Calculations with VASP at the PBE level were carried out candidate by candidate to find which of 10 crystals that contain platinum has a net spin moment per atom of 1.086 μB within 0.080 μB. Table entries below give the volume per atom of each candidate as known from earlier calculations.

```
candidate     structure  volume per atom (Å³)
CaVPt              Pbcm                  20.8
Fe3Ni2AgPt6        C2/m                  14.3
Fe2Ni3Pt3          C2/m                  13.1
Fe9PdPt2         P4/mmm                  13.0
NiPt2          fluorite                  16.0
Co3Pt3Mo2         P-4m2                  13.7
MnFeNi2PdPt3       Amm2                  13.8
MnFe6Pt            Cmmm                  12.2
La2CoPtSi2         Pmmn                  20.7
GdAgHgPt          F-43m                  21.2
```

In earlier results for crystals that contain platinum, crystals with a larger volume per atom mostly had a smaller net spin moment per atom, which guides the selection here.

The search starts with CaVPt, which yields a net spin moment per atom of 0.000 μB. With the result below the target, we turned to NiPt2, whose volume per atom of 16.0 Å³ is smaller, and found 0.584 μB. The value lies below the target, and the next candidate, MnFeNi2PdPt3, has a smaller volume per atom of 13.8 Å³. It yields 1.201 μB. On a linear estimate from the two most recent results, the target corresponds to a volume per atom near 14.2 Å³. The closest remaining candidate is Fe3Ni2AgPt6, at 14.3 Å³. Its result is 1.124 μB. This crystal is therefore the one that was looked for, and the search ends after four runs.